Which of 14 crystals that contain arsenic had a volume per atom of 27.29 Å³, within 0.20 Å³? We calculated one candidate after another with MACE-MPA-0+D3(BJ) in MACE 0.3.16. The mean atomic mass was already known for each candidate and is listed below.

| candidate | structure | mean atomic mass (u) |
|---|---|---|
| Al3Ga2Sb2As3 | Cm | 68.9 |
| Al2GaAsP2 | Imm2 | 43.4 |
| Al4GaAs5 | I-4 | 55.2 |
| AlInAs2 | P-4m2 | 72.9 |
| Ga6SbAs2P3 | Cm | 65.2 |
| ScVAs2Br2 | Pm | 67.6 |
| In2AsP | R3m | 83.9 |
| AlGaAsP | Pm | 50.7 |
| Al5InAs6 | Cm | 58.3 |
| Ga5InAs5P | Cm | 72.4 |
| AlInBAs2P | C222_1 | 55.6 |
| Ga2InAs2P | Imm2 | 72.5 |
| Al5InAs3P3 | P1 | 47.3 |
| GaAl3As4 | Cc | 56.3 |

For crystals that contain arsenic, a higher mean atomic mass had mostly come with a larger volume per atom in earlier results, so the search followed that trend.

The search began with Al5InAs6, at 23.57 Å³.

Since the result was too low, we chose In2AsP, with a higher mean atomic mass of 83.9 u. It gave 27.23 Å³.

It met the target of 27.29 Å³, so no further crystals were examined.